# Searching among films that contain tin for a crystal with a chosen surface energy

Among 14 films that contain tin, one with a surface energy of 1.029 J/m² within 0.030 J/m² is sought. The calculations use PET-OMat-S in UPET, one candidate at a time.

Earlier calculations already provide mean nearest-neighbour distance for all candidates, summarised in this table.

```
candidate          crystal structure    film  mean nearest-neighbour distance (Å)
SnPb4Te5(11-20)                 R-3m   6.8 Å                                 3.05
GeSn(10-10)                NiAs type  14.2 Å                                 2.90
Si6SnC(11-20)                    R3m  11.3 Å                                 2.14
ZrCuSn2(100)                  P4/nmm   4.1 Å                                 2.70
LaGeSn(100)                    I-4m2   4.3 Å                                 2.85
NiCuAgSn(110)                  F-43m   8.9 Å                                 2.63
CoPdSn2(10-10)                 P-3m1  13.6 Å                                 2.60
Si2Ge2SnC(11-20)                P3m1   5.7 Å                                 2.19
ZnNiSn2(10-10)                 P-3m1   3.7 Å                                 2.56
Hf2NiPtSn2(11-20)                R3m   6.6 Å                                 2.62
CuAuSn(001)                   I4/mmm   6.4 Å                                 2.76
GeSnSb2Te5(010)                   Cm  12.4 Å                                 2.86
Cd2SnTe3(100)                 I4/mmm   6.6 Å                                 3.01
CuAuSn2(010)                    Imm2  10.7 Å                                 2.67
```

For films that contain tin, earlier results indicate that surface energy mostly falls where mean nearest-neighbour distance is larger. The search uses this to pick candidates.

For the first candidate, NiCuAgSn(110), the surface energy comes out at 0.776 J/m². Since the result is too low, ZnNiSn2(10-10) is chosen next for its smaller mean nearest-neighbour distance of 2.56 Å, and it gives 0.686 J/m². The result for ZnNiSn2(10-10) moved away from the target, against the rule of thumb, so mean nearest-neighbour distance is not all that counts. The search goes on. Since the result is too low, Si2Ge2SnC(11-20) is chosen next for its smaller mean nearest-neighbour distance of 2.19 Å, and it gives 1.017 J/m². Being within the tolerance, this crystal concludes the search.